Our task is to find, among 13 crystals that contain indium, a crystal whose effective electron mass is 0.088 mₑ, within 0.010 mₑ. We use PBE+D3(BJ) in CP2K and calculate one candidate after another. The crystal structures themselves come from an earlier relaxation with PBEsol, a separate method. From earlier calculations we already know the band gap of each candidate. Here they are:

```
candidate,band gap (eV)
Zn2GaInO5 (P6_3/mmc),1.3
AlGa2InO6 (R3),2.6
Al4InAs3P2 (R3m),0.8
Al3InB2N6 (P1),3.3
AlGa8InAs10 (P-4),0.4
Zn2Al3InO8 (R-3m),2.8
AlIn5As3P3 (P3m1),0.4
Al2Ga3InN6 (Cm),1.8
In2SiGeO7 (Cm),2.5
Al4InP5 (R3m),1.2
InAsO4 (P3_121),2.4
AlGaInP3 (Cm),1.6
Al2Ga3InAs6 (P31m),0.5
```

To choose well, we use what earlier results show for crystals that contain indium, namely that a larger band gap mostly comes with a larger effective electron mass.

Our first candidate, AlGa8InAs10, gives 0.026 mₑ.

The value is below the target. We move to a larger band gap and pick Al4InAs3P2, with 0.8 eV, which gives 0.357 mₑ.

Following a straight line through the two latest results, we want a band gap near 0.5 eV. Al2Ga3InAs6, with 0.5 eV, is the closest one left. It gives 0.046 mₑ.

Here the search comes to an end without a hit. To see why, look at the range: based on what we have computed and the rule behind the search, the band gap should sit between 0.5 eV and 0.8 eV. Every candidate still left lies outside it. Of the crystals we did compute, Al2Ga3InAs6 came closest, with 0.046 mₑ.